In this part I wanted to find out at which pressure the density of CdO (rock salt) reaches 8.279 g/cm³, within 0.020 g/cm³. To answer this I ran calculations with PBEsol in VASP. Runs were possible only at 0, 2, 4, 6 and 8 GPa, so I had to choose from these values.

At 6 GPa, where I began, the value came out as 8.490 g/cm³.
Because pressure raises the density, and my value was too high, I tried 2 GPa next and obtained 8.287 g/cm³.
Because this result is within the tolerance of the target, I did not need any further runs.